Which biaxial strain in the (11-20) plane gives AlGaInN3 (P3m1) a minimum direct gap of 1.929 eV, allowing 0.030 eV? The answer comes from calculations with PBE, run in VASP. Runs can only be done at -1.5, -0.75, 0, +0.75 and +1.5 %. Nothing in between is available.

At 0 %, the first calculation yields 1.731 eV. The value is below the target. To find the direction, a second run is made at -0.75 %, giving 1.836 eV.

A straight line through the two latest runs crosses the target at about -1.41 %. The run at -1.5 %, nearest to this, gives 1.935 eV. This meets the tolerance, which ends the search after three runs.

For reference, the runs are collected here in the order in which they were carried out.

```
strain (%)  minimum direct gap (eV)
0                             1.731
-0.75                         1.836
-1.5                          1.935
```